Calculations with AM05 in SIESTA, one candidate at a time, look for an electron affinity of 3.7 eV within 0.1 eV among 8 films with (11-20) faces that contain phosphorus. Prior structure relaxation: PBE.

Below are the band gaps of all candidates, as calculated earlier.

```
candidate,crystal structure,film,band gap (eV)
Ga2BiP(11-20),R3m,4.2 Å,1.4
Al3AsP2(11-20),P3m1,9.9 Å,0.9
Al5As3P2(11-20),R3m,8.0 Å,1.2
Al4SbAs2P(11-20),R3m,10.2 Å,0.5
In3As2P(11-20),P3m1,6.5 Å,0.6
GaInP2(11-20),P3m1,6.1 Å,1.1
Al2In3P5(11-20),R3m,8.2 Å,1.5
Al2GaP3(11-20),P3m1,7.8 Å,1.3
```

Previous results for films with (11-20) faces that contain phosphorus mostly pair a larger band gap with a smaller electron affinity, and candidates are chosen accordingly. Candidate 1 is Ga2BiP(11-20), with an electron affinity of 3.4 eV. Since the target is undershot, the next candidate is Al5As3P2(11-20), whose band gap is smaller at 1.2 eV, and it returns 4.1 eV. A straight line through the last two results gives a band gap of about 1.3 eV. The nearest candidate left, Al2GaP3(11-20) with 1.3 eV, gives 4.1 eV. The results and the search rule point to a band gap between 1.3 eV and 1.4 eV. No untried candidate falls inside that range, so the search stops here. The closest was Ga2BiP(11-20), at 3.4 eV.